The question was which of 9 crystals that contain indium would give a minimum direct gap of 1.25 eV, with a tolerance of 0.07 eV. Candidates were calculated one after the other with HSE06 in VASP 6.6.1. All structures used here had first been relaxed with r2SCAN.

The known mean atomic mass of each candidate is given below.

| candidate | structure | mean atomic mass (u) |
|---|---|---|
| GaInTeS | Fmmm | 86.1 |
| In3Sb2As | Imm2 | 110.5 |
| GaIn2SbAs2 | I-4m2 | 95.2 |
| In6Sb5P | Pmm2 | 110.7 |
| ScGaIn2O6 | P-6m2 | 44.0 |
| AlGa2In2As5 | R3m | 77.1 |
| Al2GaInSb4 | P3m1 | 90.7 |
| Ga2InN3 | R3 | 49.4 |
| In3AsP2 | Imm2 | 80.2 |

Earlier results for crystals that contain indium showed that those with a higher mean atomic mass mostly had a smaller minimum direct gap, and this guided the choice of candidates. The search began with Al2GaInSb4. Its minimum direct gap was calculated as 0.59 eV. The result was below the target, and we moved to a lower mean atomic mass with AlGa2In2As5 (77.1 u), which gave 0.74 eV. Since the value was too low, the next candidate had a lower mean atomic mass. This was Ga2InN3, with a mean atomic mass of 49.4 u, and it gave 1.98 eV. The search was closed after three runs without a result. Judging by the computed values and the rule used to choose candidates, the wanted mean atomic mass lay between 49.4 u and 77.1 u. None of the untried candidates had a mean atomic mass in that interval. AlGa2In2As5's value of 0.74 eV was the closest one reached.